**Which of the crystals that contain oxygen has the required density**

Which of 10 crystals that contain oxygen has a density of 6.672 g/cm³, within 0.100 g/cm³? To answer this, we calculate the density of one candidate after another with PBE in GPAW.

The mean atomic mass of each candidate is already known and is listed below.

<table>
<tr><th>candidate</th><th>mean atomic mass (u)</th></tr>
<tr><td>La2MnAlO6 (P4/mmm)</td><td>45.6</td></tr>
<tr><td>ZrO2 (fluorite)</td><td>41.1</td></tr>
<tr><td>NbVO4 (Imm2)</td><td>34.6</td></tr>
<tr><td>Ba2HfPbO6 (Fm-3m)</td><td>75.6</td></tr>
<tr><td>HfAl2GeO6 (P4/mmm)</td><td>40.1</td></tr>
<tr><td>MgZnO2 (Pmc2_1)</td><td>30.4</td></tr>
<tr><td>NiCu2O3 (P4_2/mmc)</td><td>39.0</td></tr>
<tr><td>BaSrHfTiO6 (Pmmm)</td><td>54.7</td></tr>
<tr><td>Ba2TaBiO6 (R-3)</td><td>76.1</td></tr>
<tr><td>TiGeO3 (Amm2)</td><td>33.7</td></tr>
</table>

Among crystals that contain oxygen, a higher mean atomic mass has mostly gone together with a higher density in earlier results. We use this tendency to choose among the candidates.

Starting with La2MnAlO6, we obtain 6.548 g/cm³. Too low a value calls for a higher mean atomic mass. The next candidate is Ba2HfPbO6, at 75.6 u, and it yields 8.075 g/cm³. This is too high, so a crystal with a lower mean atomic mass is taken next: BaSrHfTiO6, with a mean atomic mass of 54.7 u. It gives 6.654 g/cm³. This crystal is therefore the one sought, and the search ends here.